Search over biaxial strain in the (0001) plane for a target strain normal to the plane of Li16Nb2N8O (R-3)

The strain normal to the plane of Li16Nb2N8O (R-3) was to be brought to -0.567 %, within 0.100 %, by choice of the biaxial strain in the (0001) plane. The runs used PET-OMat-S in UPET. Runs were possible only at the following settings: -1.6, -0.8, +0.8 and +1.6 %.

The first run, at -0.8 %, gave 0.711 %. The value so far was too high. Since a crystal that is stretched in a plane usually gets thinner across it, the next run used +0.8 %, which gave -0.627 %. This was within the tolerance, and the search ended after two runs.